Finding the strain along [11-20] under uniaxial stress that gives YB2 (P6/mmm) a target Drude plasma energy

Which strain along [11-20] under uniaxial stress brings the Drude plasma energy of YB2 (P6/mmm) to 5.198 eV, within 0.008 eV? Calculations with PBEsol in the unnamed code can answer this. Runs are possible at -1, 0, +1 and +2 % and at no other settings.

At 0 %, the calculation gives 5.274 eV. Too high, but with only one run the direction is unknown. A run at +1 % gave 5.213 eV. Going further in the same direction, at +2 %, the result was 5.175 eV. This concludes the search without success. The results for +1 % and +2 % lie on either side of the target of 5.198 eV, and no setting exists between them, but both miss the tolerance. Closest is +1 %, which gives 5.213 eV. Linear interpolation puts the target at approximately +1.4 %.